The task: find one of 12 crystals of space group P2/m whose bulk modulus is 152 GPa, within 9 GPa. We calculate candidates one by one with MACE-MPA-0+D3(BJ) in MACE.

Earlier work gives us the formation energy for all candidates. The table collects them.

```
candidate,formation energy (eV/atom)
ZrSi2GeO8,-2.7045
Si2GeSnO8,-2.3217
Sb4Te3S3,-0.2154
Al2GaInCu4O8,-1.7518
GaInCu2O4,-1.3525
PtSnS4,-0.4972
TiPtSe2S2,-0.7521
As4Te4SeS,-0.0562
MgZnCl4,-1.6833
SrCaLi8B4O12,-2.6399
Mg4TiSnO8,-2.7622
MgZnI4,-1.1009
```

Earlier data on crystals of space group P2/m show a trend. Those with a higher formation energy mostly have a lower bulk modulus. We let this trend guide the search.

1. We start with MgZnCl4. The result is 20 GPa.
2. This is too low. So we pick a crystal with a lower formation energy: Mg4TiSnO8, with -2.7622 eV/atom. It gives 149 GPa.

That matches the target of 152 GPa, and we stop here after two runs.